### Which of the point defects in crystals that contain tungsten has the wanted change in volume per atom?

Which of these 13 point defects in crystals that contain tungsten has a change in volume per atom of 1.67 %, within 0.20 %? To answer that, the candidates were calculated one at a time with r2SCAN+D3(BJ) in VASP. Here is the distance to the site's neighbours of each candidate, taken from earlier calculations:

```
candidate  crystal structure                      defect  mean distance to neighbours (Å)
NbWSe3S                 P3m1                    8.33% Bi                            2.913
NbWMo2Se8              P-6m2   S-doped, cell of 36 atoms                            2.414
WMoTe2SeS                 Cm  Ta-doped, cell of 24 atoms                            2.646
WMo3Se2S6               Pmm2  Bi-doped, cell of 24 atoms                            2.861
NbW3Se6S2               P3m1  Te-doped, cell of 36 atoms                            2.705
NbWSe2S2               P-6m2                      25% Sb                            3.000
WMoSe4                  Pmma  Cl-doped, cell of 24 atoms                            2.525
W3MoSe6S2               P3m1                    16.7% Br                            2.652
Nb2WMoS8                Pmm2                      25% Bi                            2.650
WMo3Se3S5                 Pm  As-doped, cell of 24 atoms                            2.530
Nb2W2SeS7               P3m1                    14.3% Sb                            3.001
W2Mo2TeS7               P3m1   N-doped, cell of 36 atoms                            2.010
TaWS4                  P-6m2                      25% Sb                            2.887
```

Among point defects in crystals that contain tungsten, a larger distance to the site's neighbours has mostly gone with a larger change in volume per atom in earlier results. I used that to guide the choice.

Starting with As-doped WMo3Se3S5, the calculated change in volume per atom is -0.19 %. That is too low, so the next candidate should have a larger distance to the site's neighbours: Te-doped NbW3Se6S2, with a distance to the site's neighbours of 2.705 Å. It gives 1.08 %. A linear estimate from the last two runs gives a distance to the site's neighbours of roughly 2.786 Å. The nearest crystal still available is Bi-doped WMo3Se2S6 (2.861 Å), with a result of 2.70 %. So the search ends here with no hit. It is worth seeing how that conclusion is reached. The results and the guiding rule together say the wanted crystal should have a distance to the site's neighbours between 2.705 Å and 2.861 Å, and when I checked the candidates we had not run yet, none of them fell between those values. The closest result was Te-doped NbW3Se6S2's, at 1.08 %.